# Finding the biaxial strain in the (100) plane that gives SiO2 (rutile) a set minimum direct gap

Unnamed-code calculations with LDA guide the search. The target is a minimum direct gap of 5.992 eV for SiO2 (rutile), within 0.020 eV. We vary the biaxial strain in the (100) plane. The runs exist for -1, -0.5, 0, +0.5 and +1 %, and for no other settings.

We begin with 0 %. This gives 5.808 eV. Too low. To find the direction we need a second point. At -1 % the result is 6.044 eV. Between -1 % and 0 % the value crosses the target. At -0.5 %, inside this range, we find 5.923 eV. Two neighbouring settings, -1 % and -0.5 %, enclose the target of 5.992 eV. Still, both results miss the tolerance, and no setting lies between them. We take -1 % as the closest, at 6.044 eV. The straight-line estimate for the target is about -0.79 %.

The table lists every run above in the order it was made.

| strain (%) | minimum direct gap (eV) |
|---|---|
| 0 | 5.808 |
| -1 | 6.044 |
| -0.5 | 5.923 |